To see where the strain normal to the plane of BaSi2 (P4_332) comes to 0.7 % within 0.1 %, I varied the biaxial strain in the (001) plane and calculated each case with PBEsol in Quantum ESPRESSO 7.5. Any run I do has to be at one of -1.5, -0.75, +0.75 and +1.5 %, as no other settings are possible.

I started at -1.5 % and got 1.5 %. The value so far was too high. Since a crystal that is stretched in a plane usually gets thinner across it, I knew which side to go to, and the next run at -0.75 % gave 0.7 %. This meets the target of 0.7 % within the tolerance, and I ended the search after two runs.